### A search of crystals of space group P6_3/mmc for a given mean nearest-neighbour distance

Calculations with PBEsol in VASP are used to search 12 crystals of space group P6_3/mmc for one with a mean nearest-neighbour distance of 3.215 Å, within 0.040 Å. Only one candidate is calculated at a time.

The following table gives the known mean atomic mass of every candidate.

| candidate | mean atomic mass (u) |
|---|---|
| Li2S | 15.31 |
| MnCrGe | 59.85 |
| CrP | 41.48 |
| SrIn3 | 108.02 |
| DyMg2 | 70.37 |
| ZrOs2 | 157.23 |
| Ba3Ta2SnO9 | 69.11 |
| AlN | 20.49 |
| SrLiSn | 71.09 |
| Mg2Sn | 55.77 |
| ZrZn3 | 71.84 |
| Be2Ru | 39.70 |

The selection is guided by earlier results for crystals of space group P6_3/mmc, in which a higher mean atomic mass mostly accompanies a larger mean nearest-neighbour distance. The search is begun with SrLiSn, for which 3.085 Å is obtained. The value lies below the target. A candidate with a higher mean atomic mass is therefore needed, and ZrZn3, with 71.84 u, is calculated, giving 2.695 Å. The rule of thumb is not followed by ZrZn3, whose result lies further from the target. Factors other than the mean atomic mass must therefore play a part, and the search is continued. Since the result falls short of the target, the next candidate should have a higher mean atomic mass. SrIn3 is chosen (108.02 u), and 3.192 Å is obtained. Since the target of 3.215 Å is met within the tolerance, this crystal is taken as the answer.